Screening crystals that contain gallium for a target formation energy

Calculations with VASP 6.6.1 at the r2SCAN level were carried out candidate by candidate to find which of 10 crystals that contain gallium has a formation energy of -0.7305 eV/atom within 0.0200 eV/atom.

For each candidate, the table below gives the mean nearest-neighbour distance obtained in earlier calculations.

```
candidate,structure,mean nearest-neighbour distance (Å)
AlGa3TlN5,R3m,1.9508
Al2Ga2InAs5,Cm,2.4697
Al2GaInSb4,P1,2.6829
Y3Al3Ga2N8,Pm,1.9617
Ga6AsP5,C222,2.3670
Al3Ga2In3N8,P3m1,1.9578
GaAgTe2,R-3m,2.8932
AlGa2In5Sb5P3,Pm,2.5745
Ga3In4Sb4As3,Cm,2.6040
Ga3InSb4,Amm2,2.6792
```

Since earlier results for crystals that contain gallium show that a larger mean nearest-neighbour distance mostly goes with a higher formation energy, the candidates are chosen with this in mind. For the first candidate, Ga6AsP5, the calculation gives -0.5075 eV/atom. The value lies above the target, and the next candidate, Al3Ga2In3N8, has a smaller mean nearest-neighbour distance of 1.9578 Å. It yields -0.7409 eV/atom. Since this lies within the tolerance, this crystal is the one that was looked for, and two runs were needed in all.